Using SIESTA with WC, 10 crystals of space group Pm that contain silicon are screened one at a time for a volume per atom of 17.0 Å³, within 0.3 Å³.

Known values of mean atomic mass for all candidates are given in the following table.

| candidate | mean atomic mass (u) |
|---|---|
| ZnAl6SiN8 | 22.96 |
| Zr5Hf3Si8 | 76.02 |
| ZnGa6SiN8 | 38.99 |
| Zr3Hf5Si8 | 86.93 |
| Hf3Ti5Si8 | 62.47 |
| ZrTiPd2Si4 | 58.03 |
| Ti3Si3N8 | 24.28 |
| Hf2TiSiO8 | 46.74 |
| ZnIn6SiN8 | 55.90 |
| SiGePb4C2 | 119.19 |

Among crystals of space group Pm that contain silicon, a higher mean atomic mass has mostly gone with a larger volume per atom in earlier results, and the search uses this as a guide.

First up is Hf3Ti5Si8, at 15.5 Å³. Too low. Moving to a higher mean atomic mass, the next candidate is Zr5Hf3Si8 (76.02 u), which gives 17.2 Å³. That matches the target of 17.0 Å³, and the search ends after two runs.